Which of 12 crystals that contain sulfur reaches a band gap of 1.097 eV, within 0.030 eV? HSE06@PBE calculations in GPAW test one candidate at a time. Structures come from an earlier relaxation with PBE+D3(BJ). Each candidate's mean atomic mass is known beforehand and listed below.

```json
[
  {"candidate": "SnS2", "structure": "P4_2/nmc", "mean atomic mass (u)": 60.9},
  {"candidate": "Zr2SeS3", "structure": "P-3m1", "mean atomic mass (u)": 59.6},
  {"candidate": "ZrHfSe3S", "structure": "Pm", "mean atomic mass (u)": 89.8},
  {"candidate": "WMo3Se3S5", "structure": "P3m1", "mean atomic mass (u)": 72.4},
  {"candidate": "Sb4S3O3", "structure": "C2", "mean atomic mass (u)": 63.1},
  {"candidate": "Se5S4", "structure": "P1", "mean atomic mass (u)": 58.1},
  {"candidate": "SrBiS2F", "structure": "P4/nmm", "mean atomic mass (u)": 75.9},
  {"candidate": "In2S3", "structure": "P-3m1", "mean atomic mass (u)": 65.2},
  {"candidate": "WMoSe3S", "structure": "Cm", "mean atomic mass (u)": 91.5},
  {"candidate": "Sn4SeS7", "structure": "Cm", "mean atomic mass (u)": 64.9},
  {"candidate": "ZrHf2S6", "structure": "P-31m", "mean atomic mass (u)": 71.2},
  {"candidate": "WMoTeS3", "structure": "Pmn2_1", "mean atomic mass (u)": 83.9}
]
```

Earlier results for crystals that contain sulfur show that a higher mean atomic mass mostly goes with a smaller band gap, which guides the choice.

First candidate: SrBiS2F, with a band gap of 1.248 eV. To come down, the next choice is WMoTeS3, whose mean atomic mass of 83.9 u is higher. It gives 1.082 eV. This crystal is the one the search was looking for.